Searching crystals of space group R3m that contain nitrogen for a wanted shear modulus

Of 9 crystals of space group R3m that contain nitrogen, I want the one whose shear modulus is 29.1 GPa, within 5.0 GPa. Calculations with PET-MAD-S 1.6 in UPET are done for one candidate at a time. For each candidate, the table below lists the formation energy from earlier calculations.

| candidate | formation energy (eV/atom) |
|---|---|
| ScAl2GaN4 | -1.30 |
| HfTi4CN4 | -1.81 |
| Zr2Si3GeN8 | -0.92 |
| GaB4As2N3 | -0.12 |
| AlGa4N5 | -0.87 |
| TiTa2NbN4 | -1.30 |
| Ti4MoC2N3 | -1.36 |
| InTlPN | 0.28 |
| TiNbN2 | -1.31 |

For crystals of space group R3m that contain nitrogen, earlier results suggest that a higher formation energy mostly goes with a lower shear modulus, and the choice of candidates follows this.

I start with Zr2Si3GeN8, which gives 94.0 GPa. That is too high, so the next candidate should have a higher formation energy: GaB4As2N3, with -0.12 eV/atom. It gives 42.5 GPa. A straight line through the last two results puts the target at a formation energy of about 0.09 eV/atom. Of those left, InTlPN comes nearest (0.28 eV/atom). It gives 31.0 GPa. This is the crystal that was looked for, so the search ends here.